Here we search 8 crystals of space group F-43m that contain nitrogen for one with a band gap of 1.36 eV, accepting a deviation of 0.08 eV. The calculations, made one candidate at a time, use PBE in GPAW 26.7.0.

Before we begin, it is helpful to see the volume per atom of each candidate. The values in the table come from earlier calculations.

| candidate | volume per atom (Å³) |
|---|---|
| Zr5SiN8 | 12.768 |
| SiGe5N8 | 9.970 |
| TiSi4GeN8 | 9.241 |
| YFeNi4N8 | 10.145 |
| Ge5SnN8 | 10.835 |
| ZrSi4GeN8 | 9.670 |
| HfSi4GeN8 | 9.666 |
| Si4GePbN8 | 9.844 |

It helps to know a trend seen in earlier results for crystals of space group F-43m that contain nitrogen: a larger volume per atom usually comes with a smaller band gap. We rely on this trend when picking candidates. A first calculation is made for Zr5SiN8. The result is 0.74 eV. The result lies below the target. We therefore turn to Ge5SnN8, which has a smaller volume per atom of 10.835 Å³, and obtain 1.38 eV. This completes the search: Ge5SnN8 reaches 1.38 eV, which meets the target. It took two runs in all.